The task is to find, among 8 crystals that contain aluminium, one with a density of states near the Fermi level of 0.223 states/eV per atom ± 0.010 states/eV per atom. Candidates are calculated one after another with GAM in VASP. The mean nearest-neighbour distance of each candidate is known from earlier calculations and is listed in the table below.

```
candidate    structure  mean nearest-neighbour distance (Å)
AlCuPt2         I4/mmm                               2.6579
Al2CoNi        Heusler                               2.4892
TiAl3Ni2        P4/mmm                               2.5470
NbAl3Ni2        P4/mmm                               2.5510
AlCuRu2        Heusler                               2.5889
Al2NiAg        Heusler                               2.6503
Sc2Al4FeGe2     I4/mmm                               2.5742
TaAl3Ni2        P4/mmm                               2.5522
```

A guide for the search comes from earlier results for crystals that contain aluminium. Within this group, a larger mean nearest-neighbour distance mostly goes with a lower density of states near the Fermi level. NbAl3Ni2 is calculated first, and its density of states near the Fermi level is 0.405 states/eV per atom. Since the value is too high, the next crystal should have a larger mean nearest-neighbour distance. The choice is Sc2Al4FeGe2, at 2.5742 Å, and it yields 0.423 states/eV per atom. Sc2Al4FeGe2 takes the value further from the target, not closer, which shows that the mean nearest-neighbour distance is only part of the picture. The search carries on. Because the last result exceeds the target, AlCuRu2 is taken next for its larger mean nearest-neighbour distance of 2.5889 Å. Its result is 1.346 states/eV per atom. This runs against the rule of thumb: the result for AlCuRu2 lies further from the target. The mean nearest-neighbour distance is therefore not the only thing that matters, and the search proceeds. Because the last result exceeds the target, AlCuPt2 is taken next for its larger mean nearest-neighbour distance of 2.6579 Å. Its result is 0.223 states/eV per atom. That is within the tolerance, so this is the crystal the search was meant to find.